## Density of SnSe (rock salt) as a function of share of Sn replaced by Mg

The question is at which share of Sn replaced by Mg the density of SnSe (rock salt) comes to 5.012 g/cm³ to within 0.090 g/cm³. It is answered by calculations with PBE in VASP. No setting other than 0, 25, 50, 75 and 100 % can be used in the runs.

At 100 % the first result is 4.114 g/cm³.

Since the result at the extreme setting was already too low, the search continues on the one remaining side with 50 %, which gives 5.046 g/cm³.

This is within the tolerance, and the search ends.

Interpolation between runs: exactly 5.012 g/cm³ at about 51.8 %.